I looked for a refractive index of 1.93, within 0.02, among 12 crystals that contain caesium. Each candidate was calculated in turn, using r2SCAN in the unnamed code. Here is the band gap of each candidate from earlier calculations.

| candidate | structure | band gap (eV) |
|---|---|---|
| Cs2YAgF6 | Fm-3m | 3.9 |
| CsZnF3 | cubic perovskite | 4.6 |
| CsNbO3 | P4mm | 2.1 |
| CsPH2O4 | P2_1/m | 6.0 |
| Cs2ZrCl6 | Fm-3m | 4.1 |
| CsCaBr3 | P6_3/mmc | 4.8 |
| Cs3Bi2Br9 | P-3m1 | 2.9 |
| CsKAgSbCl6 | F-43m | 1.6 |
| CsPH2O4 | P2_1 | 6.0 |
| Cs2Pb2O3 | R-3m | 1.6 |
| CsRb3Pb4Br12 | Pm | 3.2 |
| CsMgBr3 | P6_3/mmc | 4.9 |

For crystals that contain caesium, earlier results show a clear trend. A larger band gap usually means a lower refractive index. So I picked candidates with that in mind.

First up was CsKAgSbCl6. The result was 2.01. Too high. Next was CsNbO3, with a larger band gap of 2.1 eV. The result was 1.98. From the last two results, a linear estimate suggests a band gap of about 2.9 eV. So I ran Cs3Bi2Br9, whose band gap of 2.9 eV is closest. That gave 1.92. This one fits, so I stopped here.